Finding a crystal with a chosen effective electron mass among crystals that contain antimony

We want a crystal with an effective electron mass of 0.108 mₑ, give or take 0.010 mₑ, from a set of 11 crystals that contain antimony. Each candidate gets its own PBEsol calculation in GPAW with local orbitals. Here is the minimum direct gap of each candidate, from earlier calculations.

| candidate | minimum direct gap (eV) |
|---|---|
| ZnSiSbP (I2_12_12_1) | 0.4 |
| AlGaSbAs (R3m) | 0.4 |
| B6Sb5As (Cm) | 1.1 |
| AuSbP2O7 (C2) | 2.3 |
| Al2GaSb3 (Imm2) | 0.9 |
| Al2InSb2As (Imm2) | 0.5 |
| AlGa2SbAs2 (Imm2) | 0.4 |
| Al6Sb5As (Cm) | 0.9 |
| Al3Ga2InSb6 (Cm) | 0.4 |
| Al2InSb3 (Imm2) | 0.8 |
| Al3GaSbAs3 (Pmm2) | 0.8 |

Earlier results for crystals that contain antimony show that those with a larger minimum direct gap mostly have a larger effective electron mass. We use this to choose the next candidate. We start with Al3Ga2InSb6 and get 0.041 mₑ. Since the result is too low, we turn to Al2InSb2As, which has a larger minimum direct gap (0.5 eV). It gives 0.060 mₑ. That is below the target. A crystal with a larger minimum direct gap should help, so Al3GaSbAs3 (0.8 eV) is next, giving 0.110 mₑ. That matches 0.108 mₑ within the tolerance, so this is our crystal.